Task: find the biaxial strain in the (0001) plane at which the minimum optical phonon frequency of GeTe (R3m) reaches 57 cm⁻¹, within 2 cm⁻¹. Calculations with PBEsol in GPAW. Runs are available only at -1.5, -0.75, 0, +0.75 and +1.5 %.

First run at +0.75 % gives 69 cm⁻¹. Too high. One run does not show the direction, so a second run at -0.75 %: 86 cm⁻¹.

Estimate by straight line: +1.81 %. Next run at +1.5 %: 57 cm⁻¹. That meets the tolerance. No further runs needed.